This search covers 12 crystals that contain nitrogen. The target band gap is 2.430 eV, with a tolerance of 0.200 eV. One candidate at a time is calculated with LAK, using VASP. All structures had already been relaxed with PBEsol. This is a different method from the one used for the values. The following table gives one known value per candidate, the mean atomic mass.

```json
[
  {"candidate": "Sc2InN3 (Immm)", "mean atomic mass (u)": 41.1},
  {"candidate": "Y3ScAl4In4N12 (P3m1)", "mean atomic mass (u)": 43.6},
  {"candidate": "Zr3CN2 (P-3m1)", "mean atomic mass (u)": 52.3},
  {"candidate": "Sr2TiN2F2 (I4/mmm)", "mean atomic mass (u)": 41.3},
  {"candidate": "NaLiAsPN4 (I-4)", "mean atomic mass (u)": 24.0},
  {"candidate": "Ga2PN (Cm)", "mean atomic mass (u)": 46.1},
  {"candidate": "GaN (R-3m)", "mean atomic mass (u)": 41.9},
  {"candidate": "ScBN2 (P3m1)", "mean atomic mass (u)": 20.9},
  {"candidate": "Y2ScAlGaN5 (Cm)", "mean atomic mass (u)": 39.0},
  {"candidate": "TiCrCN (R3m)", "mean atomic mass (u)": 31.5},
  {"candidate": "ZrHfNbN3 (Imm2)", "mean atomic mass (u)": 67.4},
  {"candidate": "GaAlN2 (Cm)", "mean atomic mass (u)": 31.2}
]
```

Within crystals that contain nitrogen, crystals with a higher mean atomic mass mostly show a smaller band gap. This comes from earlier results. It guides which candidate we try.

The search begins with Y2ScAlGaN5, which gives 1.659 eV. The value lies below the target. So the next candidate should have a lower mean atomic mass. We take TiCrCN, whose mean atomic mass is 31.5 u. The result is 0.000 eV. With TiCrCN, the value moved the wrong way. The rule of thumb does not hold here. The mean atomic mass alone does not decide the result. We continue. Since the result is too low, the next candidate has a lower mean atomic mass. It is ScBN2, whose mean atomic mass is 20.9 u. The calculation gives 2.513 eV. This value is close enough to 2.430 eV. The search is complete after three runs.